**Searching among crystals of space group P3m1 that contain phosphorus for a chosen elastic constant C33**

We want to find, among 10 crystals of space group P3m1 that contain phosphorus, one whose elastic constant C33 is 157.57 GPa to within 5.00 GPa. Each candidate is calculated in turn with PET-OMat-S in UPET.

For each candidate the mean nearest-neighbour distance is already known from earlier calculations. These values are collected below.

| candidate | mean nearest-neighbour distance (Å) |
|---|---|
| Al3In3PN5 | 2.06 |
| Al6SbP5 | 2.41 |
| Ga2InP3 | 2.41 |
| AlTlAsP | 2.52 |
| ScInPN | 2.28 |
| GaBPN | 1.79 |
| Al2Ga6AsP7 | 2.39 |
| InBP2 | 2.13 |
| Li3Cu3AsP | 2.43 |
| BSbP2 | 2.16 |

For crystals of space group P3m1 that contain phosphorus, a larger mean nearest-neighbour distance mostly goes with a lower elastic constant C33, as earlier results show. We use this to choose among the candidates.

For InBP2, the first candidate, the result is 225.49 GPa. The value lies above the target, so the next candidate should have a larger mean nearest-neighbour distance. We choose Al2Ga6AsP7 (2.39 Å) and obtain 166.71 GPa. The last two results, taken along a straight line, point to a mean nearest-neighbour distance of about 2.43 Å. Among those left, Li3Cu3AsP with 2.43 Å is nearest, and it gives 126.84 GPa. Since the result is too low, we move to Al6SbP5, whose mean nearest-neighbour distance of 2.41 Å is smaller. Its result is 156.02 GPa. It matches the target of 157.57 GPa, and the search stops with this crystal.